Maximum instantaneous d-shell moment as a criterion for choosing among crystals of space group F-43m

This entry searches 14 crystals of space group F-43m for a maximum instantaneous d-shell moment of 3.52 μB, allowing a deviation of 0.08 μB. Each candidate is calculated separately with PBEsol+DMFT in w2dynamics 1.1.5 on the bands of Quantum ESPRESSO 7.5. These calculations start from structures that had been relaxed with PBEsol. The DMFT results are for the paramagnetic state at 600 K.

Earlier calculations provide the maximum lasting d-shell moment for every candidate. These values are given in the following table.

| candidate | max. lasting moment of a d shell (μB) |
|---|---|
| TiZnGaIr | 0.030 |
| Fe2CoGe | 2.458 |
| Mn2AlCo | 2.379 |
| TaNbCo4 | 0.230 |
| SrTiGaIr | 0.051 |
| Mn2GaCo | 2.586 |
| MgMn2Co | 3.195 |
| Mn2CdCo | 3.382 |
| ZrTaV4 | 0.283 |
| TiMnRhGe | 0.125 |
| BaTiGaIr | 0.121 |
| MnFeRhSi | 3.376 |
| MgTiGaIr | 0.000 |
| Li2GaRh | 0.028 |

The selection is guided by a trend found earlier for crystals of space group F-43m: those with a larger maximum lasting d-shell moment tend to have a larger maximum instantaneous d-shell moment. The first candidate is TiZnGaIr, for which the maximum instantaneous d-shell moment comes out as 1.61 μB. Being too low, this result points to a crystal with a larger maximum lasting d-shell moment. The choice falls on MnFeRhSi (3.376 μB), which yields 3.57 μB. This value agrees with the target of 3.52 μB within the tolerance, so this crystal is the one sought.